### HfTiS4 (P2/m): determination of the pressure that yields a specified mean nearest-neighbour distance

The target is a mean nearest-neighbour distance of 2.436 Å ± 0.001 Å for HfTiS4 (P2/m). The pressure is varied, and each setting is evaluated with SevenNet-0+D3(BJ) in SevenNet. No settings other than 0, 1, 2 and 4 GPa are accessible in the calculations.

Starting at 0 GPa gave 2.450 Å.

Because pressure usually brings the atoms closer together, a result that is too high indicates on which side the next setting lies. 1 GPa was therefore run, giving 2.443 Å.

A linear estimate from the last two results places the target near 2.0 GPa. The closest available setting is 2 GPa, which gave 2.436 Å.

The target of 2.436 Å is thereby met within the tolerance, and the search was stopped.